I wanted one of 16 crystals that contain gallium with an effective electron mass of 0.201 mₑ, within 0.010 mₑ. The candidates were calculated one by one with r2SCAN+D3(BJ) in VASP. For the geometries, I used structures that had already been relaxed with r2SCAN, a different method. For each candidate, the band gap is already available from earlier calculations:

```json
[
  {"candidate": "Al5GaSb2As4 (Cm)", "band gap (eV)": 1.4},
  {"candidate": "Al2GaIn3As6 (Pm)", "band gap (eV)": 0.7},
  {"candidate": "GaInH6N2F6 (Cm)", "band gap (eV)": 5.6},
  {"candidate": "Al2Ga3InAs6 (Pm)", "band gap (eV)": 1.0},
  {"candidate": "MgZnGa2In2O8 (Pm)", "band gap (eV)": 2.2},
  {"candidate": "Ga5As4P (R3m)", "band gap (eV)": 1.1},
  {"candidate": "AlGaInAs3 (Pm)", "band gap (eV)": 0.9},
  {"candidate": "Al2Ga2InAs5 (Cm)", "band gap (eV)": 1.3},
  {"candidate": "ZnGa2In2CdO8 (Pm)", "band gap (eV)": 1.5},
  {"candidate": "Ga3In2As4P (R3m)", "band gap (eV)": 0.4},
  {"candidate": "AlGaIn4As6 (Cm)", "band gap (eV)": 0.5},
  {"candidate": "AlGaInSbAs2 (C2)", "band gap (eV)": 0.5},
  {"candidate": "AlGa2As3 (Pm)", "band gap (eV)": 1.3},
  {"candidate": "AlGa5Sb2As4 (P1)", "band gap (eV)": 0.7},
  {"candidate": "Al3Ga3Sb2As4 (Cm)", "band gap (eV)": 1.1},
  {"candidate": "Al4Ga2Sb5As (Cm)", "band gap (eV)": 0.8}
]
```

Looking at earlier results for crystals that contain gallium, those with a larger band gap tend to have a larger effective electron mass. I used that to pick candidates. The first candidate is Ga3In2As4P, and its effective electron mass comes out at 0.037 mₑ. Since the result is below the target, I picked a crystal with a larger band gap, ZnGa2In2CdO8 with 1.5 eV, and got 0.207 mₑ. This crystal fits 0.201 mₑ, which means the search is over after two runs.